For MoSi2 (I4/mmm), we search for the pressure that gives a lattice parameter c of 7.775 Å within 0.003 Å, calculating each setting with LDA in ABINIT 10.8.3. Keep in mind that calculations are available only at 0, 1.5, 3, 4.5 and 6 GPa, so the answer has to be one of these settings.

At 3 GPa, the first calculation yields 7.746 Å.

So far the result is too low. Recall that pressure usually shortens the lattice parameters. Following that, we try 1.5 GPa next and obtain 7.760 Å.

Fitting a straight line to the last two results suggests -0.1 GPa. Rounding to the nearest available setting, we run 0 GPa and get 7.774 Å.

That is within the tolerance, which ends the search after three runs.